Using VASP with PBE+U, we calculate the formation energy of 15 crystals of space group P2_1/c that contain oxygen, one at a time, until one reaches −1.254 eV/atom within 0.060 eV/atom.

Earlier calculations give the volume per atom of each candidate, listed below.

```json
[
  {"candidate": "Fe4As2O9", "volume per atom (Å³)": 13.4},
  {"candidate": "HfCrO4", "volume per atom (Å³)": 11.2},
  {"candidate": "Zn2FeAs2O8", "volume per atom (Å³)": 14.1},
  {"candidate": "Rb4Ni2O5", "volume per atom (Å³)": 19.6},
  {"candidate": "Tb2MnCrO6", "volume per atom (Å³)": 11.6},
  {"candidate": "Li2MnC2O6", "volume per atom (Å³)": 13.7},
  {"candidate": "Y2NiAuO6", "volume per atom (Å³)": 12.1},
  {"candidate": "Lu2CrFeO6", "volume per atom (Å³)": 11.0},
  {"candidate": "CrS2O6", "volume per atom (Å³)": 14.7},
  {"candidate": "CrSnO4", "volume per atom (Å³)": 15.7},
  {"candidate": "La2FeNiO6", "volume per atom (Å³)": 12.2},
  {"candidate": "La2TlCoO6", "volume per atom (Å³)": 14.0},
  {"candidate": "Cs3MnO3", "volume per atom (Å³)": 24.9},
  {"candidate": "La2VFeO6", "volume per atom (Å³)": 12.6},
  {"candidate": "Ca2VOsO6", "volume per atom (Å³)": 11.7}
]
```

For crystals of space group P2_1/c that contain oxygen, earlier results suggest that the formation energy is mostly higher where the volume per atom is larger, and the search follows this trend.

The first candidate is La2VFeO6, with a formation energy of −3.071 eV/atom. The result is below the target. Next is Rb4Ni2O5, with a larger volume per atom of 19.6 Å³, giving −1.252 eV/atom. That matches the target of −1.254 eV/atom, so this is the crystal sought.